Using PET-OMat-S in UPET 0.3.1, I compute the transverse speed of sound of one candidate after another among 11 crystals that contain iron until one is at 3.00 km/s to within 0.07 km/s. Here is the volume per atom of each candidate, as known from earlier work:

| candidate | structure | volume per atom (Å³) |
|---|---|---|
| Fe2Co3Ni3 | P4mm | 11.00 |
| Ca3FeCu2O6 | P4/mmm | 12.25 |
| InFeMo | I4mm | 15.99 |
| Fe2Ir7 | P-31m | 13.98 |
| HfFe2MoSb2 | R3m | 17.81 |
| FeNi6Sb | P4/mmm | 11.98 |
| InFe6Si | R-3m | 12.25 |
| FeHgSb2 | P-3m1 | 22.25 |
| Sc2GaFe3 | P6_3/mmc | 14.78 |
| Fe3B | Cmcm | 9.72 |
| DyFePt4 | P-6m2 | 17.85 |

Earlier results for crystals that contain iron show that those with a larger volume per atom mostly have a lower transverse speed of sound. I use this to choose the next candidate.

First run: Ca3FeCu2O6, with a transverse speed of sound of 3.57 km/s. The result is above the target, so I picked InFeMo, with a larger volume per atom of 15.99 Å³. Result: 2.54 km/s. The last two results point, along a straight line, to a volume per atom near 14.32 Å³. I ran Fe2Ir7, whose volume per atom is 13.98 Å³, and got 2.98 km/s. Good enough: this crystal meets the target, and it took three runs.